## A prescribed density for Ti2NbCN2 (P-3m1) and the biaxial strain in the (0001) plane required to reach it

The aim is to find the biaxial strain in the (0001) plane that brings the density of Ti2NbCN2 (P-3m1) to 6.46 g/cm³, within 0.02 g/cm³. This is done by a sequence of calculations with MACE-MPA-0 in MACE. The settings open to calculation are restricted to -4.5, -3, -1.5 and 0 %.

A value of 6.24 g/cm³ results from the first run, at 0 %. The value obtained so far is too low. Since stretching a crystal usually lowers its density, the next run is made at −3 %, which gives 6.46 g/cm³. Since this falls within the tolerance, the search is complete, two runs having been made.